**Finding the biaxial strain in the (001) plane that gives B6PN5 (Cm) a desired mean nearest-neighbour distance**

We want to find the biaxial strain in the (001) plane at which B6PN5 (Cm) has a mean nearest-neighbour distance of 1.6076 Å, to within 0.0010 Å, using GFN1-xTB calculations in tblite. Calculations are available only at the following settings: -2.4, -1.2, 0, +1.2 and +2.4 %.

At 0 %, the first run gives 1.6051 Å. The value so far is too low. Since stretching a crystal usually moves its atoms apart, the next setting to try is +2.4 %, which gives 1.6167 Å. Since the results at 0 % and +2.4 % bracket the target, the next run is at +1.2 %, in between, and it yields 1.6118 Å. No available setting reaches the target of 1.6076 Å within the tolerance. The neighbouring settings 0 % and +1.2 % give results on either side of the target, but both fall outside it. The closest is 0 %, with 1.6051 Å. A straight line between the two results would reach the target at about +0.4 %.